At which pressure does the Fermi velocity of NbRuN2 (P3m1) come to 5.345 ×10⁵ m/s, within 0.006 ×10⁵ m/s? We find out with PBE in VASP 6.6.1. Our data set gives results at 0, 3, 6 and 9 GPa only.

The first run, at 0 GPa, gives 5.266 ×10⁵ m/s. With the first run placed at the extreme end of the range and its result too low, the search could only move in one direction. 3 GPa was therefore tried next, giving 5.308 ×10⁵ m/s. We draw a straight line through the last two results. It hits the target near 5.6 GPa. We run at 6 GPa, the closest setting, and get 5.347 ×10⁵ m/s. This lies within the tolerance of the target, so the search ends.